At what biaxial strain in the (111) plane does the volume per atom of MnCo (CsCl type) reach 10.781 Å³, within 0.040 Å³? To be settled by LDA calculations in CP2K. The available settings are -3, -1.5, 0, +1.5 and +3 %. No runs are possible between or beyond them.

The first calculation, at -3 %, comes out at 10.365 Å³. The result is too low, and stretching a crystal usually gives it more volume. Moved to 0 % accordingly, which gives 10.758 Å³. That meets the target of 10.781 Å³ within tolerance. No further runs needed.